## Biaxial strain in the (001) plane needed to reach a target strain normal to the plane in LiMg2Pt (Heusler)

For LiMg2Pt (Heusler), the question is which biaxial strain in the (001) plane gives a strain normal to the plane of -1.323 %, within 0.100 %. Calculations with PBE, run in SIESTA, are used to answer it. The runs were limited to -1, -0.5, +0.5 and +1 %, and any answer has to be chosen from among these settings.

The first run, at -0.5 %, gives 0.619 %.

Because a crystal that is stretched in a plane usually gets thinner across it, a result that is too high tells us which side to search on. The next run uses +1 % and gives -1.266 %. This meets the target within the tolerance, and the search stops after two runs.